I wanted to find the strain along [100] under uniaxial stress at which the volume per atom of Na3V6N11 (P4bm) reaches 13.553 Å³, within 0.008 Å³, using r2SCAN+D3(BJ) calculations in the unnamed plane-wave code. In this setup, runs are possible only at -3, -2, -1 and 0 %.

The first run, at -3 %, gave 13.447 Å³. At this point the result is too low. I know that stretching a crystal usually gives it more volume, so the next setting to try is -2 %. It gave 13.501 Å³. The linear estimate from the two latest runs is -1.0 %. Taking the nearest setting, -1 %, I obtained 13.550 Å³. The result lies within the tolerance of the target, so no further runs are needed.